## Candidates among crystals of three elements for a set minimum direct gap

The target is a minimum direct gap of 3.08 eV with a tolerance of 0.10 eV, among 10 crystals of three elements. Calculations use LDA in GPAW, one candidate at a time.

Earlier calculations give the mean nearest-neighbour distance of each candidate:

```
candidate  structure  mean nearest-neighbour distance (Å)
ScPO4       I4_1/amd                                 1.64
AlTlO2         Fd-3m                                 2.11
AlBiO3          R-3c                                 1.99
BiIO          P4/nmm                                 2.65
Mg2SeS         P-4m2                                 2.46
Ge2N2O        Cmc2_1                                 1.79
Ca2GeO4       I4/mmm                                 1.96
Al6As5P         P3m1                                 2.42
NaInSe2       I4/mcm                                 2.74
Mo2Te3Se        P3m1                                 2.63
```

In earlier results on crystals of three elements, the minimum direct gap was mostly smaller for those with a larger mean nearest-neighbour distance. This trend guides the choice.

The first calculation, for BiIO, gives a minimum direct gap of 1.77 eV.

This is too low, so the next candidate has a smaller mean nearest-neighbour distance: AlTlO2, at 2.11 Å. It gives 2.39 eV.

To raise the value, the next choice has a smaller mean nearest-neighbour distance: AlBiO3, with 1.99 Å, giving 2.66 eV.

Drawing a straight line through the last two points gives a mean nearest-neighbour distance of about 1.80 Å for the target. Ge2N2O, with 1.79 Å, is the nearest remaining candidate and gives 3.04 eV.

Ge2N2O meets the target with 3.04 eV, after four runs.